Step by step: reaching a chosen volume per atom in TaVO5 (P2_1/m) by changing the biaxial strain in the (001) plane

Using PBE+D3(BJ) in VASP 6.6.1, we calculate the volume per atom of TaVO5 (P2_1/m) at several settings of the biaxial strain in the (001) plane, looking for the one that gives 12.27 Å³ within 0.03 Å³. Runs are available at 0, +1.2, +2.4 and +3.6 % and at no other settings.

Starting at 0 %, the calculation returns 12.15 Å³. The result is too low, and stretching a crystal usually gives it more volume. Following that, we choose +2.4 % for the next run and obtain 12.46 Å³. Drawing a straight line through the last two results, we expect the target near +0.9 %. We run at +1.2 %, the closest setting we can use, and get 12.29 Å³. This is close enough: +1.2 % gives 12.29 Å³, so the target of 12.27 Å³ is met after three runs.